The task here is to find the strain along [1-100] under uniaxial stress at which Hf3Nb2N5 (R-3m) has a transverse strain of -0.16 %, allowing 0.03 % either way. The calculations use PBEsol in VASP 6.6.1. I can only run the calculation at the following settings: -1, -0.5, +0.5 and +1 %.

The first run, at -1 %, gives 0.30 %. My result is too high at this point. Since a crystal that is stretched in one direction usually shrinks across it, the next setting should be -0.5 %. It gives 0.15 %.

A linear estimate based on the last two runs gives about +0.53 %. Since +0.5 % is the nearest setting available, I run it and find -0.15 %. That is close enough to the target of -0.16 %, and I stop after three runs.